Crystals of the CdI2 type: locating a crystal with a prescribed minimum optical phonon frequency

We searched 13 crystals of the CdI2 type for a crystal whose minimum optical phonon frequency equals 525.17 cm⁻¹ to within 20.00 cm⁻¹, calculating one candidate at a time with r2SCAN+D3(BJ) in the unnamed plane-wave code. The table below gives the volume per atom for each candidate, as obtained in previous calculations.

| candidate | volume per atom (Å³) |
|---|---|
| TaO2 | 12.456 |
| MgCl2 | 22.046 |
| SiS2 | 18.109 |
| PtS2 | 18.532 |
| SnSe2 | 26.298 |
| HfS2 | 22.352 |
| SiO2 | 9.342 |
| HfO2 | 13.895 |
| PtSe2 | 20.994 |
| GeO2 | 10.854 |
| NiO2 | 9.754 |
| SnO2 | 13.310 |
| MgI2 | 34.382 |

For crystals of the CdI2 type, previous results indicated that a larger volume per atom was mostly accompanied by a lower minimum optical phonon frequency. This trend was used to choose the next candidate. The first candidate was SnSe2, for which the minimum optical phonon frequency came out as 122.65 cm⁻¹. The result was too low, so a crystal with a smaller volume per atom was chosen next: SiO2, with a volume per atom of 9.342 Å³. It gave 568.37 cm⁻¹. Fitting a straight line to the last two points gave a volume per atom of roughly 10.985 Å³ for the target. The candidate nearest to this, GeO2 (10.854 Å³), gave 431.15 cm⁻¹. According to a linear estimate, the target corresponded to a volume per atom of about 9.818 Å³. The next candidate was NiO2 (9.754 Å³), which gave 532.67 cm⁻¹. This crystal met the requirement, and the search ended after four runs.